## In-plane stress of SnPbTe2 (Pmma) versus biaxial strain in the (001) plane: search for a target value

The aim is to find the biaxial strain in the (001) plane at which the in-plane stress of SnPbTe2 (Pmma) reaches 0.344 GPa, within 0.070 GPa. Calculations with r2SCAN in VASP are used. The available settings are limited to -1, -0.5, +0.5 and +1 %.

The run at -0.5 % comes first and gives -0.318 GPa. The result so far is too low. The search continues on the side indicated by the fact that more stretching needs more tensile stress, with +1 % giving 0.667 GPa. Fitting a straight line to the last two runs puts the target near +0.51 %. At +0.5 %, the nearest available setting, the result is 0.331 GPa. This is within tolerance of the target, 0.344 GPa, and the search ends after three runs.